### Notes on pressure and the target volume per atom of CdSe (zinc blende)

The volume per atom of CdSe (zinc blende) should come to 24.507 Å³ (tolerance 0.200 Å³). The pressure is varied, and each setting is calculated with Stillinger-Weber in LAMMPS. Calculations are limited to 0, 2, 4, 6 and 8 GPa.

Starting at 0 GPa, the calculation gives 27.680 Å³. Current value too high. As pressure lowers the volume per atom, 2 GPa is the setting to try now. It gives 26.715 Å³. A straight line through the last two runs reaches the target at about 6.6 GPa. The nearest available setting is 6 GPa, which gives 25.114 Å³. On a linear estimate the target lies at about 7.5 GPa. The closest setting that can be run is 8 GPa: 24.428 Å³. Target reached, and the search ends after four runs.